Calculations with SCAN in VASP are carried out on 10 crystals of space group P3m1, one at a time, to find one with a volume per atom of 12.6 Å³, within 0.5 Å³.

The known values of mean atomic mass for the candidates are given below.

| candidate | mean atomic mass (u) |
|---|---|
| Hf2Si3C5 | 50.13 |
| InCuAg2 | 98.53 |
| InNiAuSn | 122.30 |
| AlB2PN2 | 17.93 |
| InB2PN2 | 32.57 |
| GaB2PN2 | 25.06 |
| MgCdTeS | 74.09 |
| Y2MgAu2Sn | 119.13 |
| Co2AgRh | 82.16 |
| ZrWC | 95.69 |

Earlier results for crystals of space group P3m1 show that those with a higher mean atomic mass mostly have a larger volume per atom. This relation is used to guide the choice of candidates.

For ZrWC, the first crystal considered, the calculation gives 14.3 Å³.

As the result is too high, a candidate with a lower mean atomic mass is taken next. For Co2AgRh (82.16 u), the calculation gives 13.1 Å³.

The value agrees with the target of 12.6 Å³ within the tolerance, so this crystal is the one being looked for.